Using EAM in LAMMPS, I went through 12 crystals of space group P4/mmm one at a time to find one with a volume per atom of 16.826 Å³, allowing 0.200 Å³. For every candidate the mean atomic mass was already available, as listed below.

\begin{tabular}{lr}
\hline
candidate & mean atomic mass (u) \\
\hline
CoCu5 & 63 \\
TiTa4Mo5 & 125 \\
Co2PdPt & 105 \\
Ta3W & 182 \\
Fe2NiPd & 69 \\
FeCo3 & 58 \\
Fe4CoNi2Pt & 74 \\
Ag3Au & 130 \\
Co6PdPt & 82 \\
Fe2CoPd5 & 88 \\
NiCu2Ag & 73 \\
Fe3Ni2 & 57 \\
\hline
\end{tabular}

For crystals of space group P4/mmm, a higher mean atomic mass had mostly gone with a larger volume per atom in earlier results. I chose candidates with that in mind. I started with Ta3W, which gave 17.345 Å³. Since the value was too high, I went for Ag3Au, with a lower mean atomic mass of 130 u. It came out at 16.920 Å³. That matched the target of 16.826 Å³ within the tolerance, which made this crystal the answer.